We want to find the biaxial strain in the (001) plane at which Li2SiO3 (Cmc2_1) has an effective hole mass of 2.472 mₑ, give or take 0.030 mₑ. To get there, we run LDA in GPAW. The structures themselves were relaxed beforehand with r2SCAN. Keep in mind that the choices are -3.6, -2.4, -1.2 and 0 %. We can't do a run at any other setting.

Our first run is at 0 %, and it comes out at 2.255 mₑ.
Too low on the first try, and that was at the end of the range, so there is nothing further in that direction. We go to -2.4 %, which comes out at 2.604 mₑ.
A linear estimate based on the last two runs says about -1.5 %. The nearest setting we have is -1.2 %, giving 2.476 mₑ.
That's within the tolerance of the target, so we can stop here.